Worked exercise: using PBE in VASP 6.6.1, determine the pressure for which the mean nearest-neighbour distance of Bi2SeO2 (I4/mmm) equals 2.514 Å to within 0.002 Å. The settings at which a run can be made are 0, 1.5, 3 and 4.5 GPa, and none besides.

A first calculation at 0 GPa yields 2.538 Å. As the current value is too high and pressure usually brings the atoms closer together, the search moves to 1.5 GPa. This gives 2.526 Å.

From a linear estimate, about 3.0 GPa should hit the target. The closest available setting is 3 GPa, and its result is 2.515 Å. The value is now close enough to 2.514 Å, and no further runs are needed.